Matching a given formation energy among crystals of space group P3m1 that contain sulfur

Which of 13 crystals of space group P3m1 that contain sulfur has a formation energy of −0.5474 eV/atom, within 0.0500 eV/atom? To answer this, the formation energy is computed for each candidate in turn, with PBEsol in VASP 6.6.1.

The following table gives the known mean atomic mass of every candidate.

\begin{tabular}{lr}
\hline
candidate & mean atomic mass (u) \\
\hline
MgPb2Se2S & 104.78 \\
LiNbS2 & 40.99 \\
LaAgSO & 73.71 \\
InBiS & 118.62 \\
Hg2Pb4SeS5 & 122.44 \\
CaZn2SeS2 & 52.32 \\
ScAgSO & 50.22 \\
MgHg5Se3S3 & 113.36 \\
Hg6TeSe3S2 & 136.01 \\
YAgSO & 61.21 \\
Cd2SeS & 83.96 \\
Mg3Zn3Se5S & 58.00 \\
CdHgS2 & 94.28 \\
\hline
\end{tabular}

Earlier results for crystals of space group P3m1 that contain sulfur show that a higher mean atomic mass mostly goes with a higher formation energy. This tendency guided the choice of candidates.

The first calculation, for LaAgSO, yields a formation energy of −1.7742 eV/atom.

This result is too low, so a crystal with a higher mean atomic mass is taken next: Hg6TeSe3S2, with 136.01 u. It gives −0.1622 eV/atom.

A straight line through the last two results puts the target at a mean atomic mass of about 121.12 u. Of the remaining candidates, Hg2Pb4SeS5 comes nearest, with 122.44 u, and gives −0.2673 eV/atom.

From the last two results, a linear estimate gives a mean atomic mass of roughly 86.27 u. The nearest remaining candidate, Cd2SeS, has 83.96 u and gives −0.5820 eV/atom.

Its value lies within the tolerance, and it is thus the crystal sought.